**Screening of crystals that contain calcium for a target bulk modulus**

The objective was a bulk modulus of 59.0 GPa, within 5.0 GPa, from one of 14 crystals that contain calcium. Candidates were calculated one after another in MACE 0.3.16 with MACE-MPA-0+D3(BJ).

Values of formation energy for all candidates, taken from previous calculations, were as follows.

| candidate | formation energy (eV/atom) |
|---|---|
| Ba5CaSb2N2 (I4/mmm) | −0.8809 |
| SrCa3O4 (C2/m) | −3.1588 |
| SrCaHf2O6 (P4/mmm) | −3.5492 |
| Ca2TiSnO6 (P4/mmm) | −2.8235 |
| Ca2ScBiO6 (R-3) | −2.6792 |
| CaY4CdSe8 (F-43m) | −1.7166 |
| SrCa2O3 (Immm) | −2.9616 |
| CaHfAl2O6 (P4/mmm) | −3.1531 |
| CaZn3O4 (Pmm2) | −1.9139 |
| CaSbAsO6 (P312) | −2.0844 |
| SrCaLi8B4O12 (P2/m) | −2.6399 |
| CaSn3SeS3 (P4/mmm) | −0.9504 |
| CaLiGeHO4 (P2_1) | −2.2865 |
| Ca2ZrPbO6 (P4/mmm) | −2.4920 |

Among crystals that contain calcium, earlier data showed formation energy and bulk modulus mostly moving in opposite directions: a higher formation energy usually meant a lower bulk modulus. Candidates were picked accordingly.

1. The initial candidate, CaHfAl2O6, yielded a bulk modulus of 200.0 GPa.
2. To bring the value down, a higher formation energy was needed. CaSn3SeS3, at −0.9504 eV/atom, was calculated and returned 57.9 GPa.

This crystal fulfilled the target, 59.0 GPa, and the search ended after two runs.